Here the question is which of 10 crystals of space group P3m1 that contain sulfur has an effective hole mass of 0.357 mₑ, within 0.010 mₑ. To answer it, I calculate the effective hole mass with WC in GPAW, one crystal at a time. All structures come from an earlier relaxation with PBEsol.

For each candidate, the band gap is known from earlier calculations and is given here.

| candidate | band gap (eV) |
|---|---|
| Zn2Pb2SeS3 | 0.608 |
| MgZn2S3 | 2.218 |
| Mg3Cd3SeS5 | 1.565 |
| Cd6SeS5 | 0.631 |
| Be2HgS3 | 1.050 |
| Zn3Cd3SeS5 | 1.108 |
| MgCd2S3 | 1.465 |
| Cd2HgS3 | 0.313 |
| Mg3HgTe2SeS | 0.415 |
| Zn2HgS3 | 0.616 |

Earlier results on crystals of space group P3m1 that contain sulfur link a larger band gap to a larger effective hole mass in most cases, and I rely on that when picking candidates. I start with Cd2HgS3, whose effective hole mass comes out as 0.126 mₑ. Since the value is too low, I choose a crystal with a larger band gap, namely MgCd2S3 at 1.465 eV. Its result is 0.387 mₑ. If I draw a straight line through the last two results, the target falls at a band gap of about 1.333 eV. The closest remaining candidate is Zn3Cd3SeS5, at 1.108 eV, and it yields 0.330 mₑ. After three runs, I end the search here. Going by the results so far and the rule I used to choose candidates, the crystal I am looking for should have a band gap between 1.108 eV and 1.465 eV. None of the crystals I have not yet tried falls in that range. The closest I came was Zn3Cd3SeS5, with 0.330 mₑ.